**Adjusting the share of Li replaced by Na to reach a set mean nearest-neighbour distance in LiC (Immm)**

We sought the share of Li replaced by Na at which the mean nearest-neighbour distance of LiC (Immm) reaches 1.8282 Å to within 0.0100 Å, using PBE calculations in GPAW 26.7.0. Runs are available at 0, 25, 50, 75 and 100 % and at no other settings.

We began at 25 %, which yielded 1.7856 Å. The result lies below the target. To establish the trend, a second point was calculated at 75 %, giving 1.8832 Å. The last two results, joined by a straight line, point to about 47 %. A calculation at the nearest available setting, 50 %, gave 1.8256 Å. The result is within the tolerance, and no further runs were needed. In total the search took three runs.